Which of 12 crystals that contain lanthanum has a maximum zone-centre phonon frequency without LO shift of 218.8 cm⁻¹, within 20.0 cm⁻¹? We calculate the maximum zone-centre phonon frequency without LO shift candidate by candidate with MACE-MPA-0 in MACE. We take the volume per atom of each candidate from earlier calculations and collect it in the table below.

```
candidate           volume per atom (Å³)
Ca2LaRuO6 (R-3)                     14.3
La10Si3Ge3 (P-62m)                  29.3
LaAuPb (P6_3mc)                     27.6
LaNbAlPbO6 (F-43m)                  12.4
La2InRuO6 (I4/m)                    13.4
LaYIn2O6 (P4/mmm)                   14.4
La2FeBiO6 (R-3)                     14.9
LaLuS3 (C2/m)                       24.8
NaLaTi2O6 (I-42m)                   11.8
LiLaSn2O6 (P4/mmm)                  13.5
LaTe (rock salt)                    34.1
LaSc2AlO6 (Pmn2_1)                  12.4
```

Among crystals that contain lanthanum, a larger volume per atom has mostly gone together with a lower maximum zone-centre phonon frequency without LO shift in earlier results, and the search makes use of this.

The search opens with LaYIn2O6. Its maximum zone-centre phonon frequency without LO shift is 736.3 cm⁻¹. Too high. Next comes La10Si3Ge3, with a larger volume per atom of 29.3 Å³. We obtain 219.3 cm⁻¹. This crystal is the one the search looks for, and the search ends after two runs.